Calculations with MACE-MPA-0 in MACE were used to determine at which pressure the change in volume per atom of MgGe2PbN4 (Cm) comes to -5.49 %, within 0.30 %. Runs are available at 2.5, 5, 7.5 and 10 GPa and at no other settings, which means the setting in question can only be one of these.

The initial run is made at 10 GPa and gives -8.99 %. With the first run placed at an extreme setting and its result too low, the remaining choices all lay on one side of it. The search therefore continued with 5 GPa, and the result there was -5.40 %. Since the value is within the tolerance, the search ends at this run, having used two runs in total. Interpolated between the runs, the setting for exactly -5.49 % comes to about 5.13 GPa.